### Selecting among crystals of space group P6/mmm by mean nearest-neighbour distance

The aim here is to find which of 9 crystals of space group P6/mmm has a mean nearest-neighbour distance of 2.64 Å within 0.03 Å, calculating the mean nearest-neighbour distance with PET-MAD-S 1.6 in UPET for one candidate at a time.

The candidates are listed below together with their mean atomic mass, known in advance.

\begin{tabular}{lr}
\hline
candidate & mean atomic mass (u) \\
\hline
HfBe2 & 65.5 \\
La2Al3Ga3Pt4 & 112.4 \\
YGe2 & 78.1 \\
NaAu2 & 139.0 \\
CoSn & 88.8 \\
HfB2 & 66.7 \\
ZrB2 & 37.6 \\
TiB2 & 23.2 \\
RhPb & 155.1 \\
\hline
\end{tabular}

Earlier results for crystals of space group P6/mmm show that those with a higher mean atomic mass mostly have a larger mean nearest-neighbour distance, and this guided the choice of candidates.

HfBe2 is taken first, and its mean nearest-neighbour distance comes to 2.35 Å. Being too low, the result leads to La2Al3Ga3Pt4, a candidate with a higher mean atomic mass of 112.4 u. Its calculation gives 2.71 Å. A linear estimate based on the last two results suggests a mean atomic mass of about 103.3 u. The nearest remaining candidate is CoSn, at 88.8 u, with a result of 2.59 Å. After three runs, the search closes without finding the crystal. The rule that guided it, applied to the values obtained, calls for a mean atomic mass from 88.8 u to 112.4 u, but no remaining candidate has a mean atomic mass in that range. The closest value came from CoSn, which gave 2.59 Å.